Which pressure gives AlIr (CsCl type) a lattice parameter a of 3.0145 Å, within 0.0010 Å? Each run is a PET-OMat-S calculation in UPET. Runs are limited to 0, 1.5, 3 and 6 GPa.

Starting at 3 GPa, the result is 3.0015 Å.
The last result is too low, and pressure usually shortens the lattice parameters. The next run therefore uses 1.5 GPa and gives 3.0078 Å.
On a straight line through the last two runs, the target falls at about -0.1 GPa. The run at 0 GPa, closest to that, gives 3.0143 Å.
That is near enough to 3.0145 Å, so the search ends after three runs.